What pressure brings the volume per atom of Si3GeC2 (P3m1) to 11.9 Å³? We accept anything within 0.1 Å³ and find it with PBEsol calculations in the unnamed plane-wave code. Keep in mind that runs are possible only at 0, 5, 10, 15 and 20 GPa, and at no other setting.

Starting at 0 GPa, we get 13.0 Å³. Here the physics tells us where to go: pressure lowers the volume per atom. Our value is too high, so we step to 5 GPa and get 12.5 Å³. A straight line through the last two runs reaches the target at about 11.0 GPa. The nearest setting we can use is 10 GPa, and it gives 12.2 Å³. Putting a straight line through the last two results puts the target at roughly 15.0 GPa. The closest setting is 15 GPa, and there we get 11.9 Å³. Close enough, so no further runs are needed.